## A search over films with (111) faces that contain cobalt for a chosen value of work function

To find a work function of 4.99 eV, within 0.09 eV, among 14 films with (111) faces that contain cobalt, we calculate the work function of single candidates in turn, with PBE in GPAW.

We start from values of mean nearest-neighbour distance that were already calculated for every candidate:

| candidate | crystal structure | film | mean nearest-neighbour distance (Å) |
|---|---|---|---|
| TiCo2Si3(111) | – | 12 Å, Ti at the surface | 2.32 |
| Co2WSi3(111) | – | 12 Å, W at the surface | 2.32 |
| Co3Cu2(111) | – | 10 Å, Cu at the surface | 2.44 |
| CoRu(111) | – | 8 Å, Ru at the surface | 2.49 |
| Co2Ag(111) | – | 7 Å, Co at the surface | 2.71 |
| Co3Ru2(111) | – | 10 Å, Ru at the surface | 2.44 |
| Co2CuSi3(111) | – | 12 Å, Cu at the surface | 2.30 |
| Co(111) | fcc | 10.2 Å | 2.46 |
| CoSi2(111) | fluorite | 18.6 Å | 2.32 |
| CoRh(111) | – | 8 Å, Rh at the surface | 2.49 |
| Ti2Co3Si4(111) | – | 9 Å, Ti at the surface | 2.31 |
| V2Co3Si4(111) | – | 9 Å, V at the surface | 2.31 |
| TaCo3(111) | Cu3Au type | 4.2 Å | 2.45 |
| VCo2Si3(111) | – | 12 Å, V at the surface | 2.32 |

Earlier results for films with (111) faces that contain cobalt show that those with a larger mean nearest-neighbour distance mostly have a larger work function. We use this to guide the choice.

Our first candidate, CoRu(111), has a work function of 5.20 eV.

The value lies above the target. Moving to a smaller mean nearest-neighbour distance, we calculate Co(111), whose mean nearest-neighbour distance is 2.46 Å, and get 5.02 eV.

This value is within the tolerance, so this crystal is the one we wanted.